**Screening crystals of 5 elements for a target band gap**

Which of 16 crystals of 5 elements has a band gap of 6.0 eV, within 0.2 eV? Calculations in GPAW 26.7.0 with r2SCAN answer this, one candidate after another.

For every candidate, the mean atomic mass is known beforehand. The following table gives it.

```
candidate	mean atomic mass (u)
TaNbW2Si6Ge2 (Pc)	80
YTaSiGeO8 (I-4m2)	42
Mg2BeCd2HgSe6 (Pm)	80
Zn3CdSi2Ge2O12 (P1)	35
In2CdSnAs3P (P1)	90
ZnCd3TeSe2S (Amm2)	90
Na2H3CO4F (P2_1/m)	13
BeCu2GeTe2Se2 (C2)	78
NaScHfTiO6 (F-43m)	39
TaNbWMoAs8 (Cm)	96
Ba2SrHf2TiO9 (Cmmm)	61
Zn2Cd2TeSe2S (Pmm2)	84
BaSrHfTiO6 (F-43m)	55
ZrTi2TaSi6Ge2 (C2)	57
CsKNaAlH6 (F-43m)	23
ZnCu2GeTeSe3 (P1)	79
```

Within crystals of 5 elements, crystals with a higher mean atomic mass mostly show a smaller band gap. This comes from earlier results. It guides which candidate we try.

First, Mg2BeCd2HgSe6 is calculated. Its band gap is 1.6 eV. This is below the target. A lower mean atomic mass should help. CsKNaAlH6 has a mean atomic mass of 23 u, and its result is 2.8 eV. Since the result is too low, the next candidate has a lower mean atomic mass. It is Na2H3CO4F, whose mean atomic mass is 13 u. The calculation gives 5.9 eV. The result lies within the tolerance. So this is the crystal sought.